Among 13 crystals that contain scandium, one is sought whose longitudinal speed of sound equals 7.6 km/s, to within 0.1 km/s. Candidates are calculated one after another with PBE, using Quantum ESPRESSO. The table below gives the mean atomic mass, known in advance, for every candidate.

| candidate | structure | mean atomic mass (u) |
|---|---|---|
| Sc2ZnN2F2 | F-43m | 31.6 |
| ScTaO4 | I-4m2 | 48.3 |
| Sc2AlN3 | I4/mmm | 26.5 |
| Sc2InN3 | I4/mmm | 41.1 |
| ScInN2 | P-4m2 | 46.9 |
| ScInN2 | P4/nmm | 46.9 |
| YSc2InN4 | I4/mmm | 43.7 |
| YSc2In2N5 | Immm | 47.8 |
| Sc4InN5 | I4/m | 36.5 |
| ScAlInN3 | P3m1 | 38.1 |
| YSc2AlN4 | P4/mmm | 32.7 |
| ScGa3O6 | R3 | 35.0 |
| Sc2GaN3 | I4/mmm | 33.6 |

Earlier results for crystals that contain scandium show that those with a higher mean atomic mass mostly have a lower longitudinal speed of sound, and this tendency guides the choice of candidates. For ScAlInN3, the first candidate, the longitudinal speed of sound is found to be 7.8 km/s. As the result is too high, Sc2InN3 is chosen next, its mean atomic mass of 41.1 u being higher. It produces 7.8 km/s. This result is too high, so a crystal with a higher mean atomic mass is taken next: YSc2InN4, whose mean atomic mass is 43.7 u. It gives 7.6 km/s. Accordingly, this is the crystal sought, and no further candidates need to be examined.